The aim is to find, among 9 crystals of space group P6_3/mmc that contain oxygen, a crystal whose band gap is 1.6 eV to within 0.1 eV. Candidates were calculated one after another using PBEsol+D3(BJ) in GPAW. Before these calculations, all structures were relaxed with PBEsol.

The table below lists the mean atomic mass of each candidate, which is already known.

| candidate | mean atomic mass (u) |
|---|---|
| GaCuO2 | 41 |
| AlAgO2 | 42 |
| GaInO3 | 47 |
| NaGaO2 | 31 |
| InAuO2 | 86 |
| AlAuO2 | 64 |
| GaAgO2 | 52 |
| LiGaO2 | 27 |
| GaAuO2 | 75 |

Earlier results for crystals of space group P6_3/mmc that contain oxygen show that those with a higher mean atomic mass mostly have a smaller band gap. This tendency guides the choice of the next candidate. Starting with GaInO3, the result is 1.4 eV. To raise the result, a candidate with a lower mean atomic mass is needed. AlAgO2, at 42 u, gives 1.6 eV. This is the crystal that was looked for, and the search concludes after two runs.